The question was at which share of Mo replaced by W the lattice parameter a of MoN (P6_3/mmc) reached 2.8468 Å, within 0.0004 Å. It was answered with r2SCAN calculations in the unnamed code. Runs were available for 0, 12.5, 62.5, 87.5 and 100 %, and only for these.

At 87.5 %, the starting point, the result was 2.8391 Å. Since the result was too low and a single run gave no direction, a second run followed at 100 %. The result was 2.8389 Å. Going the other way, the next run at 62.5 % gave 2.8420 Å. The straight line through the last two points crossed the target at about 4 %. At 0 %, the nearest setting, the result was 2.8480 Å. Taking a straight line through the previous two runs, the target lay at about 12 %. 12.5 % was the nearest setting available and gave 2.8460 Å. Neither 0 % nor 12.5 % gave a result within the tolerance, although the target of 2.8468 Å lay between their results and no available setting lay between them. The closest result was 2.8460 Å, for 12.5 %. A straight line between the two results reached the target at about 8 %.